## Minimum direct gap across crystals that contain oxygen and the search for a target value

Among 14 crystals that contain oxygen, I looked for one with a minimum direct gap of 5.7 eV to within 0.2 eV. The calculations were done with GLLB-SC in GPAW, one candidate at a time. Before these calculations, the structures had been relaxed with PBEsol. We already know the mean atomic mass of all the candidates. They are listed here:

```
candidate   structure  mean atomic mass (u)
ZnCdSnO4         Imma                  51.5
ZrTi3O8         I-42m                  30.2
Cs2HgO2        I4/mmm                  99.7
BaSrTiSnO6       Pmmm                  48.8
Al2O3             R3m                  20.4
WBi2O6           Cmce                  77.5
Sr2TiSnO6       Fm-3m                  43.8
HfTiO4           Cmmm                  48.4
TiO2             Pnma                  26.6
BaSrHf2O6      P4/mmm                  67.8
ZrO2         P4_2/nmc                  41.1
CaTiO3           Amm2                  27.2
BaTi2PbO6       Fm-3m                  53.6
HfAl2PbO6         R32                  53.6
```

What helps here is that, for crystals that contain oxygen, earlier results show a higher mean atomic mass mostly going with a smaller minimum direct gap. I picked candidates on that basis. The first candidate was HfTiO4, with a minimum direct gap of 4.4 eV. The result lies below the target. The next candidate was ZrTi3O8, with a lower mean atomic mass of 30.2 u, and it gave 4.7 eV. That is too low, so the next candidate has a lower mean atomic mass: Al2O3, with 20.4 u. It gave 7.3 eV. From the two latest results, a straight line suggests a mean atomic mass of roughly 26.4 u. Among the remaining candidates, TiO2 is closest with 26.6 u. Its result was 5.6 eV. That matches the target of 5.7 eV within the tolerance, so this is the crystal I was looking for. It took four runs to find it.